Among 13 crystals that contain zinc, one with an effective hole mass of 0.417 mₑ, within 0.070 mₑ, is sought. Calculations use PBE in SIESTA, one candidate per run. All structures had been relaxed with PBEsol before these calculations. For each candidate, the minimum direct gap is available from earlier calculations. The values are as follows.

```
candidate	structure	minimum direct gap (eV)
MgZn4O5	I-4	1.4
Zn3Ga2O6	R3m	1.2
ZnBeCd4Te4Se2	P3m1	0.5
MgZnGa4O8	F-43m	3.1
MgZn2CdS4	P3m1	2.1
Zn3In2O6	R3m	0.8
MgZn2CdS4	Amm2	2.2
ZnBe3Se2S2	R3m	3.1
Zn2Pb2Te3S	Pm	0.6
Ta2ZnCdO7	Imma	2.3
ZnBe3O4	Amm2	3.7
ZnSnBi2O6	R3	3.3
Zn3Al2O6	R3m	1.9
```

Earlier results for crystals that contain zinc mostly pair a larger minimum direct gap with a larger effective hole mass. The next candidate is chosen on that basis. The first candidate is MgZn4O5, with an effective hole mass of 0.599 mₑ. The value is too high. Zn3Ga2O6, whose minimum direct gap is smaller at 1.2 eV, gives 1.035 mₑ. Zn3Ga2O6 shifted the value the wrong way. Minimum direct gap does not account for everything here. ZnBeCd4Te4Se2 follows, chosen for its smaller minimum direct gap of 0.5 eV. Result: 0.243 mₑ. From a straight line through the last two points, the target lies at a minimum direct gap of roughly 0.7 eV. Zn2Pb2Te3S, with 0.6 eV, comes closest and gives 0.396 mₑ. This is close enough to 0.417 mₑ. The crystal sought has been found after four runs.